Task: find the thickness of a film with (100) faces at which the mean nearest-neighbour distance of ZrO2 (P4_2/mnm) reaches 2.0617 Å, within 0.0010 Å. Each trial is a rigid-ion Morse calculation in LAMMPS 22 Jul 2025. The settings that can be run are 4.9, 7.4, 9.8 and 12.3 Å, and nothing in between.

The first run, at 4.9 Å, gives 2.0473 Å.

Since the starting setting was an extreme one and its result came out too low, the search can only move in one direction. Trying 9.8 Å gives 2.0693 Å.

Next comes 7.4 Å, between 4.9 Å and 9.8 Å, whose results lie on either side of the target. It gives 2.0620 Å.

With this, the result is within the tolerance and we stop after three runs.